# Selecting from films that contain tellurium by electron affinity

Question: which of 12 films that contain tellurium has an electron affinity of 3.021 eV, within 0.070 eV? The electron affinity is calculated one candidate at a time with HSE06@PBE in GPAW. The calculations used structures previously relaxed with r2SCAN. Earlier calculations give the band gap of each candidate:

```json
[
  {"candidate": "GeSn2Te2Se(11-20)", "crystal structure": "P3m1", "film": "4.3 Å", "band gap (eV)": 1.361},
  {"candidate": "Cd2TeSe(100)", "crystal structure": "Pmn2_1", "film": "8.9 Å", "band gap (eV)": 2.067},
  {"candidate": "Zn2TeSe(11-20)", "crystal structure": "P3m1", "film": "8.4 Å", "band gap (eV)": 2.735},
  {"candidate": "Ca2TeSe(11-20)", "crystal structure": "R3m", "film": "7.1 Å", "band gap (eV)": 3.017},
  {"candidate": "ZnTe(110)", "crystal structure": "zinc blende", "film": "8.6 Å", "band gap (eV)": 2.642},
  {"candidate": "GeSnTe2(010)", "crystal structure": "Cm", "film": "12.9 Å", "band gap (eV)": 1.001},
  {"candidate": "Sn3TeSe2(11-20)", "crystal structure": "P-3m1", "film": "8.7 Å", "band gap (eV)": 1.145},
  {"candidate": "Mg2Cd2HgTeSe4(100)", "crystal structure": "C2", "film": "9.7 Å", "band gap (eV)": 1.869},
  {"candidate": "Ge2TeSe(010)", "crystal structure": "Cm", "film": "6.1 Å", "band gap (eV)": 1.191},
  {"candidate": "Zn3TeSeS(100)", "crystal structure": "Imm2", "film": "6.1 Å", "band gap (eV)": 2.397},
  {"candidate": "MgHgTeSe(11-20)", "crystal structure": "R3m", "film": "6.7 Å", "band gap (eV)": 2.150},
  {"candidate": "SrCaTe2(110)", "crystal structure": "P4/mmm", "film": "16.2 Å", "band gap (eV)": 2.622}
]
```

In earlier results for films that contain tellurium, band gap and electron affinity mostly move in opposite directions: a larger band gap goes with a smaller electron affinity. The next candidate is chosen on that basis.

1. First candidate: Ge2TeSe(010), electron affinity 4.123 eV.
2. Too high, so a crystal with a larger band gap is next: Zn3TeSeS(100) (band gap 2.397 eV). It gives 3.434 eV.
3. The result is too high. Moving to a larger band gap, Ca2TeSe(11-20) at 3.017 eV gives 2.364 eV.
4. Drawing a straight line through the last two results gives about 2.636 eV for the band gap. Of those left, ZnTe(110) (2.642 eV) is nearest: 3.044 eV.

This crystal meets the target within the tolerance. The search stops here.